We sought to identify which of 11 crystals that contain molybdenum has a density of 12.70 g/cm³, to within 0.30 g/cm³, by calculating the density of one candidate at a time with LDA in SIESTA.

Below, the candidates are listed together with their previously known mean atomic mass.

| candidate | mean atomic mass (u) |
|---|---|
| WMo3 (P2/m) | 117.9 |
| TiMo3CN3 (P3m1) | 48.7 |
| V2WMoSi8 (Cmm2) | 50.5 |
| VMoN2 (P-3m1) | 43.7 |
| MoSeS (P6_3mc) | 69.0 |
| IrMoO5 (Amm2) | 52.6 |
| Nb2Mo2Se7S (P3m1) | 80.2 |
| TaCo2Mo (Cmmm) | 98.7 |
| TaMo (P4/nmm) | 138.4 |
| MoC (WC type) | 54.0 |
| TaRe2Mo2P5 (Amm2) | 90.0 |

For crystals that contain molybdenum, previous calculations indicate that those with a higher mean atomic mass mostly also have a higher density, and the next candidate was chosen on this basis.

For the first candidate, VMoN2, the calculation gave 8.06 g/cm³. Since the value was too low, TaRe2Mo2P5 was calculated next, its mean atomic mass of 90.0 u being higher. The result was 10.60 g/cm³. Fitting a straight line to the last two results suggests a mean atomic mass of roughly 128.3 u. TaMo, at 138.4 u, is the closest of the candidates left and gave 14.34 g/cm³. A linear estimate based on the two latest results puts the target near a mean atomic mass of 117.2 u. The nearest remaining candidate is WMo3, with 117.9 u, which yielded 12.85 g/cm³. As the value lies within the tolerance, this is the crystal sought, found after four runs.